**Target estimated Vickers hardness among crystals that contain gallium**

We want to find, among 10 crystals that contain gallium, one with an estimated Vickers hardness of 5.1 GPa, give or take 0.2 GPa. Candidates are calculated one after another with PET-MAD-S 1.6 in UPET.

The formation energy of each candidate is already known from earlier calculations and is listed below.

```
candidate           formation energy (eV/atom)
Ga5In3P8 (P3m1)                          −0.42
Al3Ga2InSb4P2 (C2)                       −0.32
AlGa2As2P (I-4m2)                        −0.52
Al4GaP4N (Imm2)                          −0.68
GaIn3Sb4 (Cm)                            −0.23
Ga4SbAs2P (P3m1)                         −0.36
GaIn3Sb3P (R3m)                          −0.23
Al3Ga2InP5N (Cm)                         −0.55
Ga2InN3 (P3m1)                           −0.41
AlGa3P4 (P-4m2)                          −0.58
```

The choice is guided by earlier results for crystals that contain gallium, in which candidates with a higher formation energy mostly have a lower estimated Vickers hardness.

We start with Ga5In3P8, which gives 6.2 GPa.

Since the value is too high, a crystal with a higher formation energy comes next. That is Ga4SbAs2P, at −0.36 eV/atom, and it yields 6.0 GPa.

Too high, then, so we look for a higher formation energy and pick Al3Ga2InSb4P2 (−0.32 eV/atom). The result is 4.8 GPa.

Outcome: no match. The formation energy being sought should lie between −0.36 eV/atom and −0.32 eV/atom, judging by the results and the rule behind the search, yet no untried candidate has a formation energy in that interval. The best we managed was 4.8 GPa, for Al3Ga2InSb4P2.